Using PBEsol in Quantum ESPRESSO, we look for the biaxial strain in the (0001) plane that gives AlInO3 (R3m) a phonon-limited electron mobility at 300 K normal to the strained plane of 267 cm²/(V s), within 3 cm²/(V s). The mobility also draws on other calculations: HSE06 bands from VASP, and GGA electron–phonon couplings from Quantum ESPRESSO. We are restricted to the settings -2.4, -1.2, 0, +1.2 and +2.4 %, since these are the only ones for which calculations can be run.

The first run, at +2.4 %, gives 246 cm²/(V s). A value that is too low at the very edge of the range leaves only one side to search. Of the settings on that side, +1.2 % comes next. It gives 268 cm²/(V s). This lies within the tolerance of the target, so the search ends after two runs.